Finding the pressure that gives CoRuSi4 (R-3m) its wanted mean nearest-neighbour distance

Calculations with PBEsol in VASP tell us at which pressure the mean nearest-neighbour distance of CoRuSi4 (R-3m) equals 2.296 Å within 0.001 Å. The available runs use 0, 1.5, 3, 4.5 and 6 GPa, and nothing lies in between.

We start at 0 GPa and obtain 2.302 Å. The current result is too high. Since pressure usually brings the atoms closer together, the next run moves to 1.5 GPa, which gives 2.296 Å. This lies within the tolerance, so the search stops after two runs.